The search covers 10 crystals of space group I4mm for a mean nearest-neighbour distance of 2.031 Å, within 0.020 Å. Each candidate is run separately with PBEsol in VASP 6.6.1. Each candidate's mean atomic mass is known beforehand and listed below.

```
candidate,mean atomic mass (u)
TiAlCo,44.59
TaW2Si3Ge3,94.53
Al3NiCu,40.64
YNbPd,96.08
CaMnZnO4,32.06
CoCu3Ag,71.49
Ca3HfCrO7,38.56
SrRhSnO4,53.32
HfW2Si3Ge3,94.26
SrNi2BiP,88.99
```

Since a higher mean atomic mass has mostly meant a larger mean nearest-neighbour distance for crystals of space group I4mm in earlier results, the next candidate is picked by its mean atomic mass.

The first candidate, YNbPd, gives 2.837 Å.

To come down, the next choice is CaMnZnO4, whose mean atomic mass of 32.06 u is lower. It gives 1.896 Å.

A straight line through the last two results puts the target at a mean atomic mass of about 41.24 u. Of those left, Al3NiCu comes nearest (40.64 u) and gives 2.517 Å.

Linear estimate: a mean atomic mass of about 33.93 u. Nearest remaining candidate Ca3HfCrO7 (38.56 u), result 2.036 Å.

The result meets the target of 2.031 Å, which ends the search with this crystal.